# KGdCr2O6 (P4/mmm): setting the density of states near the Fermi level by biaxial strain in the (001) plane

For KGdCr2O6 (P4/mmm), the question is which biaxial strain in the (001) plane gives a density of states near the Fermi level of 0.630 states/eV per atom, to within 0.004 states/eV per atom. It is answered with PBE calculations in VASP 6.6.1. Only the following settings can be calculated: -4.5, -3, -1.5 and 0 %.

The search starts at -3 %, which gives 0.622 states/eV per atom. This is too low, and one run does not show which way to move, so a second run is made at 0 %. It gives 0.428 states/eV per atom. The last step increased the distance from the target. A run at -4.5 %, on the other side, gives 0.632 states/eV per atom. That is close enough to 0.630 states/eV per atom, and the search finishes here. By interpolation between the runs, the setting for exactly 0.630 states/eV per atom is about -4.20 %.